# Which of the crystals of space group P1 that contain sulfur has the wanted effective hole mass

Among 10 crystals of space group P1 that contain sulfur, a crystal with an effective hole mass of 0.54 mₑ, within 0.06 mₑ, is sought. Each effective hole mass comes from a PBEsol calculation in VASP 6.6.1, done one candidate after another. Each candidate's band gap, known from earlier calculations, is given in the following table.

```
candidate       band gap (eV)
Ga4Te3Se2S                1.0
CdPb3Te2SeS               0.4
Mg2Ag4Ge2Te5S3            0.4
Li4C2S5O                  1.7
AlGa3Te2Se2S2             1.7
Zr2Hf2TeSe3S4             1.3
Ga3InS6                   1.8
Zn2HgS3                   0.7
Ag4SiGeS6                 0.7
ZnBe2Cd3S6                1.9
```

Among crystals of space group P1 that contain sulfur, a larger band gap has mostly gone with a larger effective hole mass in earlier results. The search uses this as a guide. The search begins with CdPb3Te2SeS, which gives 0.24 mₑ. Zn2HgS3 follows, as its band gap of 0.7 eV is larger and the last result was too low. The result is 0.55 mₑ. The search is complete, since this crystal's result is within the tolerance.